Which of 12 crystals of three elements has a density of 16.334 g/cm³, within 0.400 g/cm³? The density is calculated for one candidate at a time with PET-OMat-S in UPET. The mean atomic mass of each candidate is already known:

| candidate | mean atomic mass (u) |
|---|---|
| HfZnCd (Pma2) | 119 |
| Hf2TiN3 (Immm) | 74 |
| Al6CoCu2 (P-3m1) | 39 |
| YNbC2 (R-3m) | 51 |
| In6Sb5As (Cm) | 114 |
| CeGa2Ni2 (I4/mmm) | 79 |
| Fe2Pd9Pt (P4/mmm) | 105 |
| Cr3Mo3Pb2 (R32) | 107 |
| Fe2CoPt5 (I4/mmm) | 143 |
| AlB3N4 (Pm) | 14 |
| PtIrGe2 (Pmc2_1) | 133 |
| CaZn4Pd (Cmmm) | 68 |

In crystals of three elements, mean atomic mass and density mostly rise together, according to earlier results. So a higher mean atomic mass points to a higher density. This guides the choice.

The search starts with Cr3Mo3Pb2, whose density is 10.896 g/cm³. Since this falls short of the target, the search moves to a higher mean atomic mass. Fe2CoPt5 has 143 u and gives 16.591 g/cm³. Its value meets the target of 16.334 g/cm³. This is the crystal that was looked for.